The task is to find the biaxial strain in the (10-10) plane at which Nb2AlC (P6_3/mmc) has a mean nearest-neighbour distance of 2.302 Å. A deviation of 0.003 Å is allowed. Each run is a calculation with PBEsol, done in the unnamed plane-wave code. Only the following settings can be computed: -4.5, -3, -1.5 and 0 %.

At -1.5 %, the first calculation gives 2.320 Å. The value so far is too high. We know that stretching a crystal usually moves its atoms apart. So the next setting is -4.5 %, on the side this points to. It gives 2.282 Å. Fit a straight line to the last two points. The target falls at about -2.9 %. So the next run is at -3 %. It gives 2.301 Å. This value is close enough to the target of 2.302 Å. The search stops here.